## Tuning the lattice parameter a of CeAs (rock salt) by share of Ce replaced by Zr

The target is a lattice parameter a of 5.84 Å for CeAs (rock salt), with a tolerance of 0.01 Å. We vary the share of Ce replaced by Zr and compute each setting with PBEsol in the unnamed plane-wave code. The setup permits runs at 0, 6.25, 12.5 and 25 %. No intermediate or further settings enter the calculation.

The first run, at 25 %, gives 5.75 Å. The first run uses the outermost setting and returns a value that is too low, so every remaining candidate lies on one side of it. The next run uses 6.25 % and gives 5.84 Å. That meets the tolerance, so no further run is needed.